Calculations with PET-MAD-S 1.6+D3(BJ) in UPET locate the biaxial strain in the (0001) plane that brings the density of GaSe (P-6m2) to 5.12 g/cm³, within 0.01 g/cm³. The computed data cover only the settings -2.25, -1.5, -0.75 and 0 %.

Initially, at 0 %, the value is 5.06 g/cm³.
The value so far is too low. Since stretching a crystal usually lowers its density, the next run uses −0.75 %, which gives 5.12 g/cm³.
This is within the tolerance of the target, and the search ends.